The question here is which of 11 crystals that contain mercury has a density of states near the Fermi level of 0.292 states/eV per atom, within 0.020 states/eV per atom, with the density of states near the Fermi level calculated for one candidate at a time at the rev-vdW-DF2 level in CP2K 2026.2.

For each of the candidates, the mean nearest-neighbour distance has already been calculated in earlier work, and these values are collected in the table below.

| candidate | structure | mean nearest-neighbour distance (Å) |
|---|---|---|
| Hg4SnTe4Se | R3m | 3.046 |
| HgSnSe2 | P-6m2 | 2.726 |
| HgGeB2C | Pmn2_1 | 1.959 |
| CuHg2Sn | Heusler | 3.080 |
| HgSiB2C | Pmn2_1 | 1.902 |
| CdHg2 | I4/mmm | 3.177 |
| HgSnS2 | P-6m2 | 2.596 |
| NaSrInHg | P4/nmm | 3.349 |
| CaHg | CsCl type | 3.265 |
| Hg2TeS | R3m | 2.662 |
| Hg3SnTeS3 | Pmm2 | 2.794 |

The choice of candidates was guided by earlier results for crystals that contain mercury, in which a larger mean nearest-neighbour distance is mostly accompanied by a higher density of states near the Fermi level.

1. The first candidate is HgSiB2C, whose density of states near the Fermi level comes out as 0.130 states/eV per atom.
2. As the result falls short of the target, the search turns to a crystal with a larger mean nearest-neighbour distance, namely HgSnS2 (2.596 Å), and obtains 0.179 states/eV per atom.
3. Too low a result leads next to Hg3SnTeS3, whose mean nearest-neighbour distance of 2.794 Å is larger, and the calculation gives 0.280 states/eV per atom.

This value matches the target of 0.292 states/eV per atom within the tolerance, so this crystal is the one sought.